The task is to find the biaxial strain in the (0001) plane at which MgZnO2 (R3m) has a mean nearest-neighbour distance of 1.962 Å, to within 0.002 Å. Calculations with PET-OMAD-S, performed in UPET 0.3.1, provide the answer. Calculations can be carried out only at the following settings: -2.4, -1.2, 0, +1.2 and +2.4 %.

We begin at 0 % and obtain 1.971 Å.

The value obtained so far is too high. Since stretching a crystal usually moves its atoms apart, the next run uses −1.2 %, which gives 1.961 Å.

This result lies within the tolerance of the target, and the search ends here.

By interpolation, the setting giving exactly 1.962 Å is about −1.08 %.